A search for a given band gap among crystals of space group F-43m that contain oxygen

In this exercise, the band gap of 10 crystals of space group F-43m that contain oxygen is calculated one at a time with G0W0@PBEsol in VASP until one comes within 0.200 eV of 8.023 eV. The crystal structures were relaxed beforehand with PBEsol, a different method from the one used for these values.

The following table gives the mean atomic mass, which is known in advance for all candidates:

```json
[
  {"candidate": "TiSiO4", "mean atomic mass (u)": 23.3},
  {"candidate": "ZrSiO4", "mean atomic mass (u)": 30.6},
  {"candidate": "Be4TeO7", "mean atomic mass (u)": 23.0},
  {"candidate": "SrCaHfGeO6", "mean atomic mass (u)": 47.5},
  {"candidate": "BaSrMgTeO6", "mean atomic mass (u)": 47.3},
  {"candidate": "HgSO4", "mean atomic mass (u)": 49.4},
  {"candidate": "CaSO4", "mean atomic mass (u)": 22.7},
  {"candidate": "ZnSO4", "mean atomic mass (u)": 26.9},
  {"candidate": "BaMgCdTeO6", "mean atomic mass (u)": 49.8},
  {"candidate": "BaSrHfTiO6", "mean atomic mass (u)": 54.7}
]
```

To pick the next candidate, we use a trend seen in earlier results for crystals of space group F-43m that contain oxygen: a higher mean atomic mass mostly comes with a smaller band gap.

We start with Be4TeO7. Its band gap comes out as 4.068 eV.

Too low. A lower mean atomic mass is needed, so CaSO4 (22.7 u) is next, giving 8.126 eV.

Here the search ends, since this is the crystal we wanted.